## Finding the share of In replaced by Ga at which KIn3 (Fm-3m) reaches a target formation energy

Exercise: at which share of In replaced by Ga does the formation energy of KIn3 (Fm-3m) reach 0.06 eV/atom, within 0.01 eV/atom? Calculations with PBEsol in Quantum ESPRESSO 7.5 answer this. The search is restricted to 0, 33.3, 66.7 and 100 %, since no other settings can be run.

A first run at 0 % yields -0.03 eV/atom. Too low already at the end setting: this leaves only the settings on one side. Trying 66.7 % next gives 0.06 eV/atom. The result meets the target 0.06 eV/atom within the tolerance, so no further run is needed.